At what biaxial strain in the (010) plane does CuBiSe2 (Pmmn) reach a volume per atom of 23.11 Å³, to within 0.02 Å³? I run PBE+D3(BJ) calculations in Quantum ESPRESSO 7.5 to answer that. The available runs cover 0, +0.8, +1.6 and +2.4 %, with nothing in between.

Starting at 0 %, I get a value of 23.00 Å³.

At this point the result is too low, and stretching a crystal usually gives it more volume. That points to +1.6 %, and the run there gives 23.31 Å³.

The linear estimate from the last two runs puts the target at about +0.57 %. At +0.8 %, the closest setting I can use, the value is 23.12 Å³.

It falls within the tolerance, which ends the search after three runs.